Among 13 crystals that contain arsenic, one with a mean nearest-neighbour distance of 2.4078 Å is wanted, to within 0.0100 Å. The mean nearest-neighbour distance is obtained for each candidate in turn with LDA, using VASP.

The mean atomic mass of each candidate is already known and is listed below.

```
candidate          mean atomic mass (u)
AlIn3As4 (Amm2)                    83.9
In2AsN (P3m1)                      79.6
In3SbAsP (P3m1)                    95.4
CaBe2As2 (P-3m1)                   41.6
Al2GaSbAs2 (P3m1)                  65.9
YFeAsO (P4/nmm)                    58.9
BaCdAsF (P4/nmm)                   85.9
Li2SnBiAsS6 (P3)                   55.4
In4Sb2AsP (Aem2)                  101.1
MnCoAs (P4/nmm)                    62.9
Ga2AsP (Pm)                        61.3
Al2InSbAs4 (Pm)                    73.8
CoAs (NiAs type)                   66.9
```

For crystals that contain arsenic, previous results indicate that the mean atomic mass and the mean nearest-neighbour distance tend to rise together, a higher mean atomic mass mostly accompanying a larger mean nearest-neighbour distance. The next candidate is chosen with this in mind. Beginning with Li2SnBiAsS6, the result is 2.5132 Å. The value is too high. A crystal with a lower mean atomic mass is taken next, CaBe2As2 (41.6 u), and gives 2.4114 Å. Being within the tolerance, this crystal satisfies the search, and no further candidates are examined.